Which pressure gives Ba2Sn3PbO9 (P4/mmm) the lattice parameter c we want

Goal: find the pressure at which the lattice parameter c of Ba2Sn3PbO9 (P4/mmm) is 12.3461 Å, give or take 0.0100 Å. The calculations are done with PBE in VASP. The available settings are 0, 2.5, 5, 7.5 and 10 GPa, and no others can be run.

The first run, at 0 GPa, gives 12.4769 Å. So far the result is too high. The physics helps here: pressure usually shortens the lattice parameters. Following that, we go to 5 GPa, which gives 12.3392 Å. That lands within the tolerance, so we are done after two runs. Interpolated between the runs, exactly 12.3461 Å falls at about 4.75 GPa.